Runs with PBE in VASP 6.6.1 were made to find the pressure at which Co4RuSi10 (C2/m) had a lattice parameter b of 3.7695 Å, within 0.0020 Å. Calculations could be carried out only at 0, 2, 4 and 8 GPa.

The first run, at 2 GPa, gave 3.7980 Å.

Because pressure usually shortens the lattice parameters, a result that was too high indicated which side to search next. The workflow ran 4 GPa and obtained 3.7873 Å.

The last two runs, joined by a straight line, pointed to about 7.3 GPa. At 8 GPa, the closest available setting, the result was 3.7682 Å.

This value was accepted as within the tolerance, which ended the search.

The complete set of runs, in the order they were submitted, is given in the table that follows.

| pressure (GPa) | b (Å) |
|---|---|
| 2 | 3.7980 |
| 4 | 3.7873 |
| 8 | 3.7682 |